**Tuning the band gap of Cs2Pb2IBr5 (Cmmm) by biaxial strain in the (010) plane**

For Cs2Pb2IBr5 (Cmmm), we look for the biaxial strain in the (010) plane that gives a band gap of 1.475 eV within 0.005 eV. The band gap is calculated with PBEsol, using VASP 6.6.1. Only the following settings can be used in a run: -0.8, 0, +0.8 and +1.6 %.

Starting at 0 %, the calculation gives 1.460 eV. The result is too low, and one point does not give a direction. A second run at +0.8 % gives 1.484 eV. No available setting meets the tolerance. The settings 0 % and +0.8 % are neighbours, and the target of 1.475 eV falls between their results. Of these, +0.8 % comes closest, with 1.484 eV. Linear interpolation between them places the target at about +0.50 %.